Using r2SCAN+rVV10 in the unnamed code, I calculate the band gap of 12 crystals that contain aluminium one at a time until one reaches 3.00 eV within 0.20 eV.

Earlier calculations provide the formation energy for all candidates, as follows.

\begin{tabular}{lrr}
\hline
candidate & structure & formation energy (eV/atom) \\
\hline
Al2In4As5P & P3m1 & -0.417 \\
Ti2AlMo & Heusler & -0.358 \\
AlIn6N7 & C2/m & -0.152 \\
AlGaPN & P3m1 & -0.509 \\
ScAl2InO6 & P2\_1/c & -2.931 \\
TaAlO4 & Pc & -3.232 \\
AlB2N3 & R32 & -0.931 \\
Al2CoCu & P4/mmm & -0.382 \\
ZnAlGaO4 & Imma & -2.502 \\
Al3GaSbN3 & P3m1 & -1.052 \\
Sc2AlC2 & I4/mmm & -0.589 \\
AlB3N4 & Imm2 & -0.979 \\
\hline
\end{tabular}

In earlier results for crystals that contain aluminium, the band gap mostly went down when the formation energy went up. This guides the search.

I start with TaAlO4, which gives 3.79 eV. Too high, so I move to a higher formation energy and pick ScAl2InO6 (-2.931 eV/atom). The result is 2.83 eV. The result lies within the tolerance, so this crystal is the one sought.